## MnCuO2 (P-1): pressure needed for a chosen effective electron mass

For MnCuO2 (P-1), the pressure is varied until the effective electron mass is 0.938 mₑ within 0.004 mₑ. Each run is an LDA+U calculation in SIESTA. Before these runs, all structures were relaxed using PBEsol. Calculations are available at 0, 2.5, 5 and 10 GPa and at no other settings.

Run one is at 0 GPa and gives 1.020 mₑ. First run at an end of the range: too high. Remaining settings all lie on one side, and 5 GPa is next, with 0.984 mₑ. A linear estimate from the last two runs points to about 11.4 GPa. The closest available setting, 10 GPa, gives 0.937 mₑ. This is within the tolerance, so the search ends.

Full run list, in order:

| pressure (GPa) | electron mass (mₑ) |
|---|---|
| 0 | 1.020 |
| 5 | 0.984 |
| 10 | 0.937 |